The question is at which biaxial strain in the (110) plane the density of BaSrMo2O6 (P4/mmm) reaches 6.65 g/cm³, within 0.01 g/cm³. It is answered by calculations with PBEsol in SIESTA 5.4.2. At settings other than -1, 0, +1 and +2 %, no runs could be done.

The first run, at 0 %, gives 6.73 g/cm³. It is known that stretching a crystal usually lowers its density. With the current value too high, the search therefore moves to +1 %, where the result is 6.65 g/cm³. This lies within the tolerance, and the search ends after two runs.